# The volume per atom of SnPb2TeS2 (Immm) as a function of biaxial strain in the (001) plane

The task is to find the biaxial strain in the (001) plane at which SnPb2TeS2 (Immm) has a volume per atom of 25.9 Å³, to within 0.1 Å³. The calculations use LDA in CP2K. Only the settings -4.5, -3, -1.5 and 0 % are available for runs.

The first run, at 0 %, gives 26.4 Å³. So far the result is too high. We know that stretching a crystal usually gives it more volume. This points to -3 % as the next setting, which gives 25.4 Å³. Fitting a straight line to the last two results puts the target near -1.5 %. The run at -1.5 %, the nearest setting, gives 25.9 Å³. The result lies within the tolerance, and the target of 25.9 Å³ is met after three runs.